Calculations with PBEsol in VASP are used to find at which strain along [100] under uniaxial stress the volume per atom of Hf4CN3 (Cmmm) comes to 11.470 Å³, within 0.020 Å³. The choice of setting is limited to -3, -1.5, 0, +1.5 and +3 %.

First run: +1.5 %, giving 11.642 Å³. The current result is too high. It is known that stretching a crystal usually gives it more volume. This points to -1.5 %, which gives 11.458 Å³. That is close enough to 11.470 Å³. No further runs are needed. By interpolation, a value of exactly 11.470 Å³ corresponds to about -1.30 %.